A change in volume per atom of -1.61 %, within 0.20 %, is the target. The 12 candidates are silver-doped crystals that contain lithium, and each is calculated individually with PET-OMat-S in UPET 0.3.1.

The table below lists the distance to the site's neighbours for each candidate. The values come from earlier calculations.

| candidate | crystal structure | defect | mean distance to neighbours (Å) |
|---|---|---|---|
| LiZn3CdPt3 | P-4m2 | Ag-doped, cell of 32 atoms | 2.797 |
| LiPt7 | Fm-3m | Ag-doped, cell of 32 atoms | 2.799 |
| LiMg7 | P-6m2 | Ag-doped, cell of 32 atoms | 3.117 |
| Li2AuGe | F-43m | Ag-doped, cell of 32 atoms | 2.723 |
| NaLi7O4 | P-43m | Ag-doped, cell of 48 atoms | 2.368 |
| LiTi2O4 | spinel | Ag-doped, cell of 28 atoms | 2.181 |
| LiCdPt6 | P4/mmm | Ag-doped, cell of 32 atoms | 2.832 |
| KLiSe | P4/nmm | Ag-doped, cell of 48 atoms | 2.760 |
| Li2CuO2 | Immm | Ag-doped, cell of 25 atoms | 2.138 |
| LiBi | P4/mmm | Ag-doped, cell of 32 atoms | 3.149 |
| Li | bcc | Ag-doped, cell of 54 atoms | 2.809 |
| LiRh2As | Heusler | Ag-doped, cell of 32 atoms | 2.633 |

Earlier results for silver-doped crystals that contain lithium point to a relation between distance to the site's neighbours and change in volume per atom. A larger distance to the site's neighbours mostly comes with a smaller change in volume per atom. The search is guided by this relation.

Beginning with Ag-doped Li2AuGe, the calculated change in volume per atom is 0.18 %. Since the result lies above the target, a crystal with a larger distance to the site's neighbours is taken next: Ag-doped LiMg7, at 3.117 Å, which gives -1.51 %. The result meets the target of -1.61 % within the tolerance. This crystal is the one sought, and the search ends after two runs.